Calculations with PBE+D3(BJ) in VASP 6.6.1 are used to find at which biaxial strain in the (100) plane the band gap of WMoSe2S2 (Cm) comes to 0.84 eV, within 0.01 eV. The available settings are -1.5, -0.75, 0, +0.75 and +1.5 %. No other settings can be run.

We start at +0.75 %. The result is 0.77 eV. Too low. A second run at -0.75 % is needed to see the trend. It gives 0.82 eV.

From a straight line through the last two points, the target lies at about -1.35 %. The run at -1.5 % gives 0.84 eV. This lies within the tolerance. The search stops here, after three runs.